At which biaxial strain in the (001) plane does the Poisson's ratio of BeSO4 (I-4) reach 0.1018, within 0.0010? We answer this with PBEsol calculations in Quantum ESPRESSO 7.5. The workflow accepts only -2, -1, 0, +1 and +2 % as settings, so the answer has to come from this list.

We start at -1 % and get 0.1234. The value is too high. With only one run we cannot tell the direction, so a second run at -2 % follows and gives 0.1304. A straight line through the last two points meets the target at roughly +2.1 %. At +2 %, the nearest setting, we get 0.1024. This meets the target of 0.1018 within the tolerance, which ends the search after three runs.